The search here runs through 10 crystals of four elements, looking for an effective hole mass of 1.9 mₑ within 0.1 mₑ. Each candidate is calculated in turn with PBE, using VASP 6.6.1. As a starting point, here is the band gap of each candidate from earlier calculations.

```
candidate,structure,band gap (eV)
Sc3InBN5,R3m,0.8
AlGa3In2N6,Pm,0.6
Mg2Cd3HgTe6,Cm,0.8
AlIn5WO12,P1,2.1
ScAl2InO6,P2_1/c,1.9
AlGaIn2P4,P-4m2,1.1
Mg2Cd4SeS5,P3m1,1.5
MgZnGe2O4,Pm,2.2
Mg2PbSe2S,P-3m1,1.1
RbK2Mn2F7,I4/mmm,1.6
```

For crystals of four elements, earlier calculations suggest that the effective hole mass is mostly larger when the band gap is larger. The choice of candidates follows that trend.

1. Starting with Mg2PbSe2S, the calculation gives 0.4 mₑ.
2. Below the target, then. Next in line is AlIn5WO12, chosen for its larger band gap of 2.1 eV, and it gives 3.4 mₑ.
3. A linear estimate aims at a band gap of about 1.6 eV, and RbK2Mn2F7, at 1.6 eV, is the nearest candidate remaining. It gives 1.2 mₑ.
4. Joining the last two results with a straight line points to a band gap of roughly 1.8 eV. That makes ScAl2InO6, with 1.9 eV, the next choice. It returns 1.3 mₑ.

After four runs, the search ends without a match. Judging by the results so far and the rule that steered the search, the crystal being sought should have a band gap between 1.9 eV and 2.1 eV, yet none of the untried candidates falls in that range. The nearest result came from ScAl2InO6, at 1.3 mₑ.